Biaxial strain in the (111) plane required for a target band gap in CaMgGe (half-Heusler)

The aim was a band gap of 0.842 eV for CaMgGe (half-Heusler), with a tolerance of 0.007 eV, reached by varying the biaxial strain in the (111) plane. All runs were done in SIESTA at the PBE+D3 level. Runs were available for -3, -2, -1 and 0 %, and only for these.

The search began at 0 %, which gave 0.881 eV.

With the first run at the end of the range and its value too high, only one direction was left to search. The run at -1 % followed and returned 0.842 eV.

Since this met the target within the tolerance, the search was complete after two runs.